We search for the share of Ba replaced by Sr that brings the mean nearest-neighbour distance of Ba3TiMoO8 (R3m) to 1.9481 Å within 0.0020 Å, using PET-MAD-S 1.6 in UPET 0.3.1. We can run calculations only at 0, 33.3, 66.7 and 100 %.

A first calculation at 0 % returns 1.9777 Å.

The search opens at the extreme end of the range, and the result there is too high. That leaves settings on one side only. We run 33.3 % next and obtain 1.9541 Å.

The last step goes the right way but not far enough, so the next run moves on to 100 %. It gives 1.9349 Å.

From the last two runs, a linear estimate gives about 54 %. The closest setting is 66.7 %, and it gives 1.9479 Å.

The result lies within the tolerance, which ends the search after four runs.

The following table collects all runs from this study in the order they were carried out.

| share replaced (%) | mean nearest-neighbour distance (Å) |
|---|---|
| 0 | 1.9777 |
| 33.3 | 1.9541 |
| 100 | 1.9349 |
| 66.7 | 1.9479 |